ZnBeO2 (P3m1), ionisation energy. Want 6.381 eV, within 0.010 eV. Will scan thickness of a film with (11-20) faces. optB86b-vdW calculations in VASP. Note on geometry. Relaxed earlier with PBE, a different method. Settings are limited to 4.5, 5.9, 7.4 and 8.9 Å. Other values cannot be run.

Started at 7.4 Å. Result: 6.215 eV. Too low. Probe at 4.5 Å to find the direction. It gives 6.386 eV. This is within the tolerance of the target. The search ends.